### Setting the shortest interatomic distance of ZnSe (zinc blende) through the choice of isotropic strain

Which isotropic strain gives ZnSe (zinc blende) a shortest interatomic distance of 2.43 Å, within 0.01 Å? Runs with PBE in the unnamed plane-wave code settle it. Runs can be done only at -2, 0, +0.5 and +3 %.

At 0 %, the first result is 2.48 Å.

The current result is too high. Because stretching the lattice lengthens the bonds, the step goes to -2 %. It gives 2.43 Å. The target is met at -2 %, with 2.43 Å, after two runs in total.